### Crystals of two elements: picking one by its density

Which of these 10 crystals of two elements has a density of 5.38 g/cm³, within 0.09 g/cm³? We find out by running r2SCAN in VASP on one candidate at a time.

We already know the mean atomic mass of every candidate, so we list it here:

```
candidate           mean atomic mass (u)
Sn3C (R3m)                         92.04
MgO (rock salt)                    20.15
GaAs (P6_3/mmc)                    72.32
Ge7Sn (Amm2)                       78.39
YbAl3 (Cu3Au type)                 63.50
PbTe (wurtzite)                   167.40
SiGe (Pmma)                        50.36
Al2Ru (I4/mmm)                     51.68
Mg3Sb2 (P-3m1)                     63.29
Sn2S3 (P-3m1)                      66.72
```

If we look at earlier results for crystals of two elements, a higher mean atomic mass mostly comes with a higher density. We choose the next candidate with that in mind. First up is MgO. It comes out at 3.59 g/cm³. The result is below the target, so we go for a higher mean atomic mass. With Sn3C, at 92.04 u, we get 6.17 g/cm³. We take a linear estimate through the last two results: a mean atomic mass of about 70.03 u. The best match left is GaAs, at 72.32 u, which gives 5.32 g/cm³. That matches what we want, so this crystal is our answer.